Calculations with PET-MAD-S 1.6 in UPET 0.3.1 are used to search 11 films that contain tin for a surface energy of 1.369 J/m², within 0.050 J/m². One candidate is calculated at a time. For each candidate, the mean nearest-neighbour distance is already known from previous calculations and is listed below.

| candidate | crystal structure | film | mean nearest-neighbour distance (Å) |
|---|---|---|---|
| SnSe(001) | rock salt | 8.9 Å | 2.91 |
| Sn2PbS3(11-20) | P-3m1 | 6.1 Å | 2.67 |
| Si2SnC3(100) | Imm2 | 9.7 Å | 1.89 |
| PdSnS(010) | Pca2_1 | 18.3 Å | 2.47 |
| AuPtSn8(010) | C222 | 11.8 Å | 2.79 |
| CdSnO3(001) | Pnma | 11.1 Å | 2.09 |
| ZnSnN2(100) | Pca2_1 | 11.8 Å | 1.99 |
| SnPbTeS(11-20) | R3m | 8.8 Å | 2.74 |
| Sn2SeS(11-20) | R-3m | 8.4 Å | 2.67 |
| Ru2SnSeS2(010) | Pc | 12.0 Å | 2.35 |
| GeSn4C3(11-20) | R3m | 7.5 Å | 2.19 |

Previous results for films that contain tin suggest that a larger mean nearest-neighbour distance is mostly accompanied by a lower surface energy. The next candidate is chosen on this basis.

1. The initial candidate is Sn2SeS(11-20), which gives 0.121 J/m².
2. Since the result falls short of the target, the next candidate should have a smaller mean nearest-neighbour distance. This is ZnSnN2(100) (1.99 Å), which gives 1.378 J/m².

This is the crystal in question, and no further candidates are examined.